The task is to find, among 10 crystals of space group Pnnm, a crystal with a density of 6.3 g/cm³, within 0.2 g/cm³. We calculate the density for one candidate after another, with LDA in VASP. Each candidate comes with a known mean atomic mass, listed here.

\begin{tabular}{lr}
\hline
candidate & mean atomic mass (u) \\
\hline
RuP2 & 54 \\
SnO2 & 50 \\
Al2O3 & 20 \\
RuSb2 & 115 \\
RuAs2 & 84 \\
Pd2B & 75 \\
FeP2 & 39 \\
FeS2 & 40 \\
CO2 & 15 \\
FeB4 & 20 \\
\hline
\end{tabular}

To choose among the candidates, we use a trend seen in earlier results for crystals of space group Pnnm: those with a higher mean atomic mass mostly show a higher density.

The first candidate is CO2, and its density comes out as 3.1 g/cm³. The result is below the target. We therefore choose a candidate with a higher mean atomic mass, namely RuP2 at 54 u, and obtain 6.4 g/cm³. Since this falls within the tolerance, this crystal is the answer, found after two runs.